The aim is to find the share of Sn replaced by Ge at which Sn2Te (P2_1/m) has a volume per atom of 30.427 Å³, to within 0.400 Å³. Calculations were performed with rVV10 using the unnamed code. The search is restricted to the computed settings, namely 0, 37.5, 50, 87.5 and 100 %.

The search begins at 0 %, where the result is 37.888 Å³. The search began at the end of the range of settings. That result exceeded the target, which leaves settings in only one direction. Accordingly, 37.5 % followed, with a result of 34.397 Å³. A straight line through the last two runs reaches the target at about 80 %. The nearest available setting is 87.5 %, which gives 30.206 Å³. This value lies within the tolerance of the target, and the search stops after three runs.